Here we search for the pressure that gives Y2TaNbO8 (Immm) a lattice parameter b of 6.840 Å, within 0.010 Å. Each run is a calculation with PBE in VASP. The available settings are 0, 5, 10 and 20 GPa, and runs can only be done at these values.

For a start, we try 0 GPa, which gives 6.954 Å. The current result is too high. We can use what we know, namely that pressure usually shortens the lattice parameters, to pick 10 GPa as the next setting. It gives 6.843 Å. We have hit the target of 6.840 Å closely enough, so no more runs are needed. In total the search took two runs.